The question is which of 12 crystals of space group P3m1 has a density of states near the Fermi level of 0.47 states/eV per atom, within 0.01 states/eV per atom. I answer it by calculating the candidates one after another with WC in SIESTA. Here are the known values of the volume per atom for the candidates, taken from earlier calculations.

```json
[
  {"candidate": "InNi2AuSb", "volume per atom (Å³)": 16.968},
  {"candidate": "HfTiTaN3", "volume per atom (Å³)": 10.501},
  {"candidate": "Ge2Sn5C3", "volume per atom (Å³)": 20.671},
  {"candidate": "HfMoCN", "volume per atom (Å³)": 10.836},
  {"candidate": "InNi2AgSb", "volume per atom (Å³)": 16.970},
  {"candidate": "HfTiWN3", "volume per atom (Å³)": 10.325},
  {"candidate": "InNi2CuSb", "volume per atom (Å³)": 15.811},
  {"candidate": "AuPdSiSb", "volume per atom (Å³)": 19.584},
  {"candidate": "MgHg2Se2S", "volume per atom (Å³)": 21.091},
  {"candidate": "VMoSi2C4", "volume per atom (Å³)": 11.219},
  {"candidate": "Mn2Zn2Te3Se", "volume per atom (Å³)": 22.241},
  {"candidate": "AlInSbN", "volume per atom (Å³)": 21.783}
]
```

Earlier results for crystals of space group P3m1 show that those with a larger volume per atom mostly have a lower density of states near the Fermi level, and I used this to guide my choice.

Starting with AlInSbN, I get 0.23 states/eV per atom for the density of states near the Fermi level. The value is too low. So the next pick is HfTiTaN3, whose volume per atom is smaller, at 10.501 Å³. It gives 0.38 states/eV per atom. Since the result is too low, I moved to HfTiWN3, whose volume per atom is smaller at 10.325 Å³. The result is 0.46 states/eV per atom. I therefore ended the search here, since this is the crystal I set out to find.